Wanted is the biaxial strain in the (001) plane at which the in-plane stress of V2O5 (P2_1/m) comes to -6.787 GPa, give or take 0.600 GPa. The answer comes from calculations with r2SCAN+D3(BJ) in the unnamed code. The available settings are limited to -2.4, -1.2, +1.2 and +2.4 %.

The first run, at -1.2 %, gives -3.372 GPa. So far the value is too high. It is known that more stretching needs more tensile stress. This points to -2.4 % as the next setting. The result is -6.839 GPa. This is within the tolerance of the target. The search ends with two runs in total.